## Lattice parameter c of Si2GeSn (P-4m2) as a function of share of Si replaced by Al

This record follows a search for the share of Si replaced by Al that brings the lattice parameter c of Si2GeSn (P-4m2) to 5.93 Å, within 0.01 Å. All runs used PBE in the unnamed plane-wave code. Calculations are available only at the following settings: 0, 6.25, 12.5 and 25 %.

A first calculation at 0 % yields 5.86 Å. The first run was made at an extreme setting, and the result was below the target. Only one side of the range is left to try. With 12.5 % the value is 5.93 Å. The result lies within the tolerance, and no further runs are needed.